**Screening point defects in crystals that contain antimony for a target change in volume per atom**

Which of 10 point defects in crystals that contain antimony has a change in volume per atom of 3.371 %, within 0.090 %? The change in volume per atom is calculated with CHGNet 0.3.0 in the chgnet package, one candidate at a time. Earlier calculations give the following distances to the site's neighbours for the candidates.

```
candidate   crystal structure                                           defect  mean distance to neighbours (Å)
LaFe4Sb12                Im-3                                           25% Co                            2.564
In5Sb3As2                 R3m                       Se-doped, cell of 30 atoms                            2.808
In4Sb2AsP                  Cm  12.5% Si, +3% biaxial strain in the (001) plane                            2.563
Al3Sb2As                 P3m1                       Te-doped, cell of 36 atoms                            2.783
In6Sb5P                 P-3m1                                         6.67% Sn                            3.138
In4SbAs3                P-43m                       Sn-doped, cell of 32 atoms                            2.805
AlIn6Sb4P3                R3m                       Ti-doped, cell of 42 atoms                            2.446
Al4SbAsP2                  Pm                                         12.5% Si                            2.494
ScAlSb2                   R3m                       Mg-doped, cell of 28 atoms                            2.835
GaIn3SbAs3               Pmm2  16.7% Te, +1% biaxial strain in the (001) plane                            2.882
```

In earlier results for point defects in crystals that contain antimony, distances to the site's neighbours and changes in volume per atom mostly rise together: a larger distance to the site's neighbours, a larger change in volume per atom. The selection follows this trend.

1. The calculation for Se-doped In5Sb3As2, the first candidate, yields −0.904 %.
2. Below the target. Next is GaIn3SbAs3 with 16.7% Te, whose distance to the site's neighbours is larger at 2.882 Å, with a result of 3.376 %.

The crystal fits the target 3.371 %. The search is finished.